## Searching among crystals that contain tin for a target volume per atom

We search 11 crystals that contain tin for one with a volume per atom of 21.4 Å³ to within 0.5 Å³. Candidates are calculated one after another using PET-OMAD-S+D3(BJ) in UPET.

Each candidate's mean atomic mass is available beforehand and is shown below.

```
candidate	structure	mean atomic mass (u)
GeSn5C6	P31m	62
ZrTi2SnO8	I-4	36
SnO2	P6_222	50
SiGe4SnN8	Pm	39
ZnCu2SnSe2S2	P1	67
SnH20Se2C8Cl4	P2_1/c	15
SnBr2F2	Cmmm	63
Cu2HgSnSe4	I-42m	95
Si3SnO8	C2/m	28
SiSnC2	P6_3mc	43
Si4SnC5	R3m	29
```

Among crystals that contain tin, a higher mean atomic mass has mostly gone together with a larger volume per atom in earlier results, and the choice of candidates is guided by this.

Starting with GeSn5C6, we obtain a volume per atom of 14.9 Å³. With the result below the target, we continue with Cu2HgSnSe4, whose mean atomic mass is higher at 95 u. It gives 23.3 Å³. Because this is too high, the search moves to ZnCu2SnSe2S2, a crystal with a lower mean atomic mass of 67 u. Its result is 20.2 Å³. The search ends here without a match for the target of 21.4 Å³. The results obtained so far, read alongside the guiding rule, indicate that the wanted crystal should have a mean atomic mass between 67 u and 95 u. No candidate that remains untried has a mean atomic mass in this interval. Of the crystals computed, ZnCu2SnSe2S2 came closest, with a value of 20.2 Å³.